Suppose we want a crystal with a transverse speed of sound of 1.823 km/s, give or take 0.050 km/s, among 11 crystals that contain platinum. We calculate the transverse speed of sound of the candidates one by one with MACE-MPA-0, using MACE 0.3.16. For each candidate we already know the mean atomic mass, as the following table shows.

```
candidate           mean atomic mass (u)
Fe4NiPtIr2 (C2/m)                  107.7
Cu5Pt (Cmmm)                        85.5
AgPt3 (Cu3Au type)                 173.3
Fe2Ni6Pd3Pt (Pmm2)                  81.5
CoPtSi2 (Pmc2_1)                    77.5
ScTiPt2 (Amm2)                     120.7
Co2PtRh (R-3m)                     104.0
FeCo2Ni4Pt (P4mm)                   75.4
Al3Cu3AgPt5 (P2/m)                 112.9
PtIr3 (Cu3Au type)                 192.9
Fe3CoNiPt (P4mm)                    80.0
```

A useful guide here comes from earlier results for crystals that contain platinum. In these, a higher mean atomic mass is mostly found together with a lower transverse speed of sound, and we chose candidates accordingly.

The first candidate is Al3Cu3AgPt5, and its transverse speed of sound comes out as 2.303 km/s. That is too high. The next candidate should have a higher mean atomic mass, so we choose AgPt3, with 173.3 u, and obtain 1.798 km/s. This crystal is therefore the one we set out to find, with 1.823 km/s as the target, and no further candidates needed checking.